The biaxial strain in the (001) plane is adjusted until the strain normal to the plane of Co7Ni (Pmm2) lies within 0.090 % of -0.537 %. Each run uses PET-OMat-S as implemented in UPET 0.3.1. The available runs cover the settings -1.5, -0.75, +0.75 and +1.5 %. No other setting can be run.

The initial setting is -1.5 %. It gives 0.711 %.

The last result was too high. The correction follows from the fact that a crystal that is stretched in a plane usually gets thinner across it. The next run was made at +0.75 %. This gave -0.492 %. With this result, the target of -0.537 % is met within the tolerance. The search is complete.